## Screening of crystals of space group P4/mmm for a chosen net spin moment per atom

This search looks through 13 crystals of space group P4/mmm for a net spin moment per atom of 0.34 μB, within 0.05 μB. I ran PBE calculations in SIESTA 5.4.2 for one candidate after another. The geometries come from a prior relaxation with PBEsol. I start from the density of states near the Fermi level of the candidates, which earlier calculations have already determined. The values are listed below.

| candidate | DOS within 0.2 eV of the Fermi level (states/eV per atom) |
|---|---|
| La2VFeO6 | 0.5 |
| Sr2MnFeO6 | 0.2 |
| Sr2CrCoO6 | 0.6 |
| Fe2NiRu | 1.3 |
| MnNi6Pt | 1.4 |
| Al2CoIr | 0.3 |
| Ca2MnCoO6 | 0.6 |
| Al2CoAg | 0.3 |
| AlRuBi2O6 | 0.4 |
| Mn2ZnAl | 0.7 |
| Ba2VBiO6 | 0.2 |
| La2VCuO6 | 0.4 |
| FeCo2Ni | 0.9 |

Among crystals of space group P4/mmm, earlier results indicate that a higher density of states near the Fermi level usually comes with a larger net spin moment per atom. This tells me which candidate to try.

I began with Ba2VBiO6, whose net spin moment per atom I calculated as 0.07 μB. To bring the value up, I picked AlRuBi2O6, with a higher density of states near the Fermi level (0.4 states/eV per atom), and got 0.09 μB. The result is below the target. Next came Sr2CrCoO6, with a higher density of states near the Fermi level of 0.6 states/eV per atom, which gave 0.37 μB. With this result inside the tolerance, I have found the crystal, after three runs.